## Tuning the minimum direct gap of SnS2 (CdI2 type) by number of layers

Calculations with PBE+D3(BJ), carried out in Quantum ESPRESSO 7.5, are used to find the number of layers at which SnS2 (CdI2 type) has a minimum direct gap of 1.711 eV, to within 0.003 eV. At settings other than 1, 2, 3 and 5 layers, no runs could be done.

The search begins at 5 layers, where the result is 1.653 eV. At the outermost setting the first result falls short of the target. The remaining candidates all lie on one side of it, so 3 layers follows, with the result 1.709 eV. This result is close enough to the target of 1.711 eV, so the search stops here, after two runs in total.